At which biaxial strain in the (100) plane does the strain normal to the plane of ThCN (C2/m) reach 0.79 %, within 0.20 %? We answer this with a series of SevenNet-l3i5 calculations in SevenNet. Only the settings -2, -1, +1 and +2 % were available for the calculations, and any answer must be drawn from them.

At +2 %, the initial run gives -1.85 %. The value so far was too low. Because a crystal that is stretched in a plane usually gets thinner across it, the next run used +1 %, which gave -0.89 %. Following a linear estimate of about -0.8 % from the last two runs, we take the closest available setting, -1 %, which gives 0.93 %. That is close enough to the target of 0.79 %, and the search is complete after three runs.

All of these runs are collected in the following table in the order in which they were carried out.

```
strain (%)  normal strain (%)
2                       -1.85
1                       -0.89
-1                       0.93
```